# A crystal with a set maximum zone-centre phonon frequency without LO shift among crystals of space group R-3m

11 crystals of space group R-3m are candidates. Target maximum zone-centre phonon frequency without LO shift: 340.53 cm⁻¹, within 20.00 cm⁻¹. Each is calculated in turn with optB88-vdW in CP2K. Each candidate already has a calculated volume per atom, listed below.

| candidate | volume per atom (Å³) |
|---|---|
| GeSnN2 | 13.67 |
| SnS2 | 23.69 |
| CdCl2 | 25.25 |
| LiCoO2 | 8.16 |
| AlIn | 23.26 |
| InCuO2 | 14.38 |
| CuScO2 | 12.96 |
| LaTlS2 | 29.55 |
| Sr2PCl | 30.06 |
| CsBiS2 | 31.28 |
| Bi2S3 | 26.93 |

The choice is guided by earlier results for crystals of space group R-3m: where the volume per atom is larger, the maximum zone-centre phonon frequency without LO shift is mostly lower. Start with GeSnN2. Its maximum zone-centre phonon frequency without LO shift is 423.11 cm⁻¹. The result is too high, so InCuO2 follows, its volume per atom larger at 14.38 Å³. Result 622.12 cm⁻¹. InCuO2 moved away from the target, against the rule of thumb, so volume per atom is not all that counts. The search continues. To bring the result down, Bi2S3 was tried, having a larger volume per atom of 26.93 Å³. It gives 252.93 cm⁻¹. By a straight line through the last two points, the target lies near 23.95 Å³ in volume per atom. SnS2 (23.69 Å³) is nearest and gives 331.74 cm⁻¹. This is the crystal sought, found after four runs.